# Screening of crystals that contain fluorine by minimum direct gap

The aim was to find which of 12 crystals that contain fluorine had a minimum direct gap of 3.596 eV, within 0.200 eV. The minimum direct gap was calculated with PW91 in SIESTA for one candidate at a time. For all candidates, the mean atomic mass was available beforehand. The values are listed below.

| candidate | mean atomic mass (u) |
|---|---|
| SrF2 (fluorite) | 41.9 |
| K5LiF6 (P-3m1) | 26.4 |
| LaVN2F2 (Imma) | 42.6 |
| Rb2HgF4 (I4/mmm) | 63.9 |
| CaF2 (rutile) | 26.0 |
| Ba2GePbF12 (C2/m) | 48.9 |
| SrCd3F8 (Pm-3m) | 48.1 |
| CsF (rock salt) | 76.0 |
| MgF2 (rutile) | 20.8 |
| CsSbF6 (R-3) | 46.1 |
| NaF (CsCl type) | 21.0 |
| KF (rock salt) | 29.0 |

Among crystals that contain fluorine, a higher mean atomic mass had been found mostly to go with a smaller minimum direct gap in earlier results. The search made use of this trend.

Starting with CsSbF6, the calculation gave 4.433 eV. The value lay above the target, so the search moved to a higher mean atomic mass. For Ba2GePbF12, with 48.9 u, the calculation gave 2.586 eV. The value lay below the target, so the search moved to a lower mean atomic mass. For SrCd3F8, with 48.1 u, the calculation gave 3.492 eV. With this result the search was complete, as the crystal met the target.